# The biaxial strain in the (0001) plane that gives Ge3N4 (P6_3/m) a chosen band gap

The task is to find a biaxial strain in the (0001) plane for Ge3N4 (P6_3/m). At that biaxial strain in the (0001) plane, the band gap should be 2.57 eV, within 0.02 eV. Calculations with LAK in VASP 6.6.1 answer this. These calculations used fixed structures. They had been relaxed earlier with PBE. The settings at which a calculation may be performed are restricted to -1, -0.5, 0, +0.5 and +1 %.

Start at +1 %. The result is 2.34 eV. The first run used a setting at one end of the range. Its result was too low. Only settings on one side remain. The next run uses +0.5 %. It gives 2.46 eV.

A linear estimate puts the target near +0.04 %. The nearest setting available is 0 %. There the result is 2.57 eV. This result is within the tolerance. In total the search used three runs.